Which of these 14 crystals that contain aluminium reaches an elastic constant C33 of 289.76 GPa (within 10.00 GPa)? We check one candidate after another with SevenNet-l3i5 calculations in SevenNet. We start from the volume per atom of the candidates, which earlier calculations have already provided.

```
candidate,volume per atom (Å³)
Al3Cu5 (P-6m2),13.7
AlGaBi2 (P3m1),33.5
Na2AlBSe4 (I-4),24.0
Zr3Hf3AlPb (R-3),21.5
Al4CoAg (R-3m),17.2
Zn3Al2O6 (R3m),10.9
AlIn3N4 (P3m1),14.7
AlCu2Ag (P3m1),14.1
Ca2TaAlO6 (P4/mmm),11.9
ScAlN2 (P4/mmm),10.2
AlGaInP3 (P3m1),22.5
Al5As2P3 (R3m),21.8
AlInSe3 (P6_3/mmc),25.1
Nb3AlPtW3 (R3),16.7
```

To choose among the candidates, we lean on earlier results for crystals that contain aluminium. In those, a larger volume per atom mostly came with a lower elastic constant C33.

1. The first candidate is Zr3Hf3AlPb, and its elastic constant C33 comes out as 119.06 GPa.
2. Since that falls short, we go for a smaller volume per atom. Zn3Al2O6, with a volume per atom of 10.9 Å³, gives 315.64 GPa.
3. Drawing a straight line through the last two points, the target should be near a volume per atom of 12.3 Å³. We take Ca2TaAlO6 (11.9 Å³), the nearest one left, and get 260.16 GPa.

We stopped here without a match. Going by the results so far and the rule we searched with, the crystal we want should have a volume per atom between 10.9 Å³ and 11.9 Å³, but none of the untried candidates falls in that range. The closest we got was Zn3Al2O6, at 315.64 GPa.